Among 16 crystals that contain germanium, the task is to find a crystal whose minimum direct gap is 1.50 eV to within 0.05 eV. The minimum direct gap is calculated with r2SCAN+rVV10, in VASP 6.6.1, candidate by candidate.

The candidates are listed below with their mean atomic mass, which is already known.

| candidate | mean atomic mass (u) |
|---|---|
| GePbSe2 (P4mm) | 109 |
| GeH4 (C2/c) | 15 |
| Ge2TeSe (Pmc2_1) | 88 |
| Mg2Ge (antifluorite) | 40 |
| ScGeBi3Te7 (P3m1) | 136 |
| HfGeTe4 (Cmc2_1) | 127 |
| CaLi2GeO4 (I-42m) | 24 |
| HfGeSn2O8 (Pmm2) | 51 |
| GeH2 (P2_12_12_1) | 25 |
| Ge8Se7S (Pm) | 73 |
| Ge2Sn2Te2SeS (Pm) | 94 |
| Ge2Sb4Te7Se (Cm) | 115 |
| SiGe3 (P3m1) | 61 |
| Ga2Ge2O5 (P-3m1) | 41 |
| GeSn2Se6 (P-31m) | 87 |
| InGe2SbTe5 (P3m1) | 113 |

For crystals that contain germanium, earlier data link a higher mean atomic mass to a smaller minimum direct gap in most cases, and this steers the selection.

Candidate one is ScGeBi3Te7: 1.05 eV. Too low, so the search moves to a lower mean atomic mass and takes Ge2Sb4Te7Se, with 115 u. The result is 0.29 eV. Contrary to the rule of thumb, the result for Ge2Sb4Te7Se moves away from the target, so the mean atomic mass is only a rough guide. The search continues. As the value is below the target, Ge8Se7S is chosen next for its lower mean atomic mass of 73 u. It yields 1.06 eV. By a linear estimate, the target corresponds to a mean atomic mass of about 49 u. Of the remaining candidates, HfGeSn2O8 is closest at 51 u. Its result is 1.51 eV. The search ends with this crystal, which meets the target after four runs.